# Strain along [001] under uniaxial stress as a means of setting the mean nearest-neighbour distance of Si5Ge2C3 (Cm)

We seek the strain along [001] under uniaxial stress at which the mean nearest-neighbour distance of Si5Ge2C3 (Cm) equals 2.010 Å to within 0.001 Å. The calculations use PBEsol as implemented in GPAW 26.7.0. Runs are limited to 0, +1.2, +2.4 and +3.6 %, and no intermediate settings are available.

At 0 %, the starting point, the result is 2.001 Å. Physically, stretching a crystal usually moves its atoms apart. As the value so far is too low, the next run was made with +2.4 %, which yields 2.012 Å. With the target between the values at 0 % and +2.4 %, the next setting is +1.2 %, lying between them. The result is 2.006 Å. The settings +1.2 % and +2.4 % are neighbours, and their results bracket the target of 2.010 Å. Neither result is within the tolerance, so no setting satisfies the search. The best available is +2.4 %, which gives 2.012 Å, while a linear estimate places the target at about +2.0 %.